## A screen of crystals of space group C2/m by density of states at the Fermi level

This part of the data set asks which of 10 crystals of space group C2/m has a density of states at the Fermi level of 0.18 states/eV per atom, within 0.02 states/eV per atom. The density of states at the Fermi level is calculated for one candidate at a time with PBE in CP2K. Each candidate's mean atomic mass was available from the start and is listed below.

```
candidate  mean atomic mass (u)
Si2Pb                        88
CuAgPd2                      96
ZrHfH4                       46
Cd4Pd3                      110
Cd4Pt3                      148
Mn5Al2Ga3                    54
AgAuPd2                     129
LaZrC4                       46
Cd4Ni3                       89
Zn5Ni4Pt                     76
```

Among crystals of space group C2/m, earlier results suggest that a higher mean atomic mass mostly goes with a higher density of states at the Fermi level. The search uses this to choose the next candidate.

For the first candidate, Cd4Pt3, the calculation gives 0.42 states/eV per atom.

That is above the target. The next candidate therefore has a lower mean atomic mass: Cd4Pd3, at 110 u, which gives 0.36 states/eV per atom.

The last result is too high, so a crystal with a lower mean atomic mass is next: Zn5Ni4Pt, whose mean atomic mass is 76 u. It gives 0.28 states/eV per atom.

Too high, so the next choice is Mn5Al2Ga3, whose mean atomic mass is lower (54 u). The result is 0.49 states/eV per atom.

Mn5Al2Ga3 did not follow the rule of thumb: its result lies further from the target. The mean atomic mass is therefore not all that matters. The search goes on. To bring the result down, the search picks a crystal with a lower mean atomic mass: ZrHfH4 (46 u). It gives 0.18 states/eV per atom.

With this result the search is complete. It took five runs in total.